# Finding a target density among crystals of two elements

Which of 10 crystals of two elements has a density of 2.888 g/cm³, within 0.200 g/cm³? The density is calculated with vdW-DF2 in VASP, one candidate at a time. The known mean atomic mass of the candidates is as follows.

```
candidate            mean atomic mass (u)
PbSe (rock salt)                      143
ScAl3 (Cu3Au type)                     31
NaI (rock salt)                        75
MgO2 (Pa-3)                            19
LaBi (rock salt)                      174
ScF3 (ReO3 type)                       25
WC (WC type)                           98
ZnS (wurtzite)                         49
CaNi2 (cubic Laves)                    52
BaS (rock salt)                        85
```

Among crystals of two elements, earlier results link a higher mean atomic mass to a higher density in most cases. This guides the search.

The first candidate is ScF3. Its density comes out at 2.454 g/cm³. The result is too low. We turn to a higher mean atomic mass and choose ScAl3 (31 u). It yields 2.951 g/cm³. This crystal meets the target of 2.888 g/cm³. No more candidates need testing.